At which biaxial strain in the (110) plane does AlP (zinc blende) have a density of 2.331 g/cm³? A deviation of up to 0.008 g/cm³ is accepted. The search uses PBE calculations run in VASP. No runs can be made at settings other than -2.4, -1.2, 0, +1.2 and +2.4 %.

The first setting is 0 %. It yields 2.307 g/cm³. The last result was too low. It follows from physics that stretching a crystal usually lowers its density. The search accordingly proceeds to -1.2 %. The run gives 2.345 g/cm³. The settings -1.2 % and 0 % are neighbours in the range. The target of 2.331 g/cm³ lies between their results. Neither result is within the tolerance. The closer one is -1.2 %, with 2.345 g/cm³. A straight line between the two results reaches the target at about -0.8 %.